# Finding the biaxial strain in the (100) plane that gives Pt4Si3Ge (Pm) the wanted mean nearest-neighbour distance

This page tracks a search: what biaxial strain in the (100) plane brings the mean nearest-neighbour distance of Pt4Si3Ge (Pm) to 2.4500 Å, to within 0.0009 Å? The calculations use SevenNet-l3i5 in SevenNet 0.13.0. We can run the calculations only at -3.6, -2.4, -1.2 and 0 %.

We start at -2.4 % and get 2.4569 Å.

This is too high, and one run does not show which way to go, so we try 0 % next. It gives 2.4451 Å.

A straight line through the last two points meets the target at roughly -1.0 %. At -1.2 %, the nearest setting, we get 2.4497 Å.

That is within the tolerance, so no further runs are needed.